### Search among crystals that contain hafnium for a specified formation energy

The aim is to identify which of 11 crystals that contain hafnium has a formation energy of -0.4828 eV/atom, within 0.1000 eV/atom. The formation energy is calculated for one candidate at a time with PBEsol in VASP.

The mean atomic mass is known for all candidates, as shown in the table.

```
candidate              mean atomic mass (u)
Zr2HfN3 (Immm)                        67.16
Hf3SnO8 (Immm)                        65.18
BaMgHfTiO6 (Pmmm)                     48.40
HfVAl2Sb2 (F222)                      87.82
HfNiSi (half-Heusler)                 88.42
HfAl2Ru (F-43m)                       83.38
Ca3ZrHf2N6 (C2/m)                     54.37
Hf3AsPS3 (P-6)                        92.19
HfSnO4 (C2/m)                         60.20
Ba2Hf2S3O3 (Fmmm)                     77.58
CaHfZnIr (F-43m)                     119.04
```

Among crystals that contain hafnium, a higher mean atomic mass has mostly been found together with a higher formation energy in earlier results, and the search is guided accordingly.

1. A first calculation for HfVAl2Sb2 gave a formation energy of -0.1807 eV/atom.
2. Since the value was above the target, HfAl2Ru was tried next, with a lower mean atomic mass of 83.38 u. The result was -0.4904 eV/atom.

This is within the tolerance of the target, so this crystal is the one sought, and the search was ended after two runs.